**Matching a wanted formation energy within crystals that contain osmium**

Which of 8 crystals that contain osmium has a formation energy of -2.162 eV/atom, within 0.080 eV/atom? The formation energy is calculated for one candidate at a time with rVV10 in the unnamed code.

The candidates and their mean nearest-neighbour distances, as found in earlier calculations, are these:

<table>
<tr><th>candidate</th><th>mean nearest-neighbour distance (Å)</th></tr>
<tr><td>IrOsS4 (P2/m)</td><td>2.40</td></tr>
<tr><td>Ca2LiOsO6 (Fm-3m)</td><td>2.06</td></tr>
<tr><td>Ca2AgOsO6 (Fm-3m)</td><td>2.13</td></tr>
<tr><td>Ca2CuOsO6 (Fm-3m)</td><td>2.10</td></tr>
<tr><td>IrOsSe4 (P2/m)</td><td>2.53</td></tr>
<tr><td>KCa2OsO6 (Fm-3m)</td><td>2.15</td></tr>
<tr><td>NaCa2OsO6 (Fm-3m)</td><td>2.10</td></tr>
<tr><td>OsBrN (P-6m2)</td><td>2.41</td></tr>
</table>

For crystals that contain osmium, previous calculations show a trend: the mean nearest-neighbour distance and the formation energy mostly rise together. A larger mean nearest-neighbour distance therefore suggests a higher formation energy. Starting with KCa2OsO6, we obtain a formation energy of -1.795 eV/atom. The last value is too high. A smaller mean nearest-neighbour distance points to Ca2CuOsO6, at 2.10 Å, which gives -1.814 eV/atom. Too high. The next candidate should have a smaller mean nearest-neighbour distance, so we take Ca2LiOsO6 (2.06 Å). Its result is -2.179 eV/atom. The search stops here, since this crystal meets the requirement. It took three runs.